Out of 12 crystals that contain molybdenum, we want the one with a density of 9.57 g/cm³, within 0.10 g/cm³. Candidates are calculated in turn with mBEEF, using VASP.

Listed below is the known mean atomic mass for each of the candidates.

```json
[
  {"candidate": "TiMo3 (Immm)", "mean atomic mass (u)": 84},
  {"candidate": "Mo3B2 (P4/mbm)", "mean atomic mass (u)": 62},
  {"candidate": "TiNbMo2 (F-43m)", "mean atomic mass (u)": 83},
  {"candidate": "Nb2V3Mo (R-3m)", "mean atomic mass (u)": 72},
  {"candidate": "VMo3 (Immm)", "mean atomic mass (u)": 85},
  {"candidate": "NbWMo2 (P4/mmm)", "mean atomic mass (u)": 117},
  {"candidate": "Ti2RuMo2 (I4/mmm)", "mean atomic mass (u)": 78},
  {"candidate": "NbVMo2 (P4/mmm)", "mean atomic mass (u)": 84},
  {"candidate": "Al2W3Mo3 (R32)", "mean atomic mass (u)": 112},
  {"candidate": "AlRu3Mo2 (P4/mmm)", "mean atomic mass (u)": 87},
  {"candidate": "NbMo (Cmmm)", "mean atomic mass (u)": 94},
  {"candidate": "MoB (I4_1/amd)", "mean atomic mass (u)": 53}
]
```

We can use what is known for crystals that contain molybdenum. In earlier results, those with a higher mean atomic mass mostly had a higher density, so that is how we pick.

For Ti2RuMo2, the first candidate, the density is 8.62 g/cm³. Below the target, so a higher mean atomic mass is next: AlRu3Mo2 with 87 u. Result: 10.38 g/cm³. From the last two results, a straight line gives a mean atomic mass of about 83 u. Closest among the rest is TiNbMo2 at 83 u, which gives 8.69 g/cm³. A straight line through the last two results puts the target at a mean atomic mass of about 85 u. The nearest remaining candidate is VMo3, at 85 u, and it gives 9.52 g/cm³. So this crystal is the one we were looking for.